Target band gap for Al3InN4 (P3m1): a search over the biaxial strain in the (0001) plane

At which biaxial strain in the (0001) plane does the band gap of Al3InN4 (P3m1) come to 1.23 eV, within 0.01 eV? I answered this with calculations using PBE in CP2K. Only -1.5, -1, -0.5 and 0 % can be used as settings.

A first run at 0 % results in 1.35 eV. First run: an extreme setting, and the value is too high. There is nothing further out in that direction, so the search moves the other way. -1 % gives 1.27 eV. Drawing a straight line through the two most recent results puts the target at roughly -1.50 %. The nearest setting I can use is -1.5 %. It gives 1.23 eV. That is close enough to the target of 1.23 eV, and no further runs were needed.